For Ni3Pd (Cmmm), the strain along [001] under uniaxial stress is varied until the transverse strain comes within 0.030 % of 0.169 %, with each setting calculated in VASP at the PBE level. Calculations can be performed only at -1, -0.5, +0.5 and +1 %.

The initial setting is +1 %, for which the calculation gives -0.323 %. The value obtained so far is too low. Since a crystal that is stretched in one direction usually shrinks across it, the next run is made with +0.5 %, which gives -0.161 %. The last two runs are joined by a straight line, which meets the target at roughly -0.52 %. A run at -0.5 %, the nearest available setting, yields 0.158 %. The search therefore ends, the target of 0.169 % having been reached within the tolerance after three runs.